## Matching a required cohesive energy within a set of crystals of space group R-3m

Among 11 crystals of space group R-3m, a crystal with a cohesive energy of 3.797 eV/atom (tolerance 0.070 eV/atom) was sought. Each candidate was calculated in turn with RPA@HF in VASP. Before these calculations, all structures were relaxed with HSE06.

The mean atomic mass was known for each candidate in advance:

\begin{tabular}{lr}
\hline
candidate & mean atomic mass (u) \\
\hline
HgCN2 & 60 \\
CdCN2 & 38 \\
ZnCN2 & 26 \\
GaCuS2 & 49 \\
AlCuS2 & 39 \\
MgGeN2 & 31 \\
AlAgO2 & 42 \\
GaAgO2 & 52 \\
MgCN2 & 16 \\
GaCuO2 & 41 \\
AlCuO2 & 31 \\
\hline
\end{tabular}

Previous results for crystals of space group R-3m had shown that a higher mean atomic mass was mostly accompanied by a lower cohesive energy, and the next pick was based on this.

AlAgO2 was calculated first. Its cohesive energy came out at 4.737 eV/atom. The value was above the target. HgCN2 followed, with a higher mean atomic mass of 60 u, and yielded 3.381 eV/atom. A linear estimate from the last two results placed the target near a mean atomic mass of 54 u. The closest remaining candidate, GaAgO2 at 52 u, returned 3.757 eV/atom. This crystal satisfied the criterion, and the search was closed.